Which share of N replaced by Se gives Zr4HfTiN6 (Cm) the required lattice parameter b

PBE calculations in the unnamed plane-wave code locate the share of N replaced by Se that gives Zr4HfTiN6 (Cm) a lattice parameter b of 3.214 Å, within 0.001 Å. The available runs cover 0, 5.56, 8.33 and 16.67 % and no settings in between.

We start at 0 % and obtain 3.154 Å. The first run takes the outermost setting and undershoots the target. With settings available on one side only, 8.33 % comes next and produces 3.214 Å. The result lies within the tolerance, which ends the search after two runs.